This section describes how I searched for the pressure at which the change in volume per atom of YTaO4 (P-4m2) equals -3.56 % within 0.20 %, with calculations at the PBEsol level in SIESTA 5.4.2. Only 2.5, 5, 7.5 and 10 GPa can be used as settings.

The first run, at 5 GPa, gives -2.44 %.

This is above the target, and a single run does not show which way to go, so I made a second run at 7.5 GPa. It gives -3.53 %.

The value is within the tolerance, so the search was complete after two runs.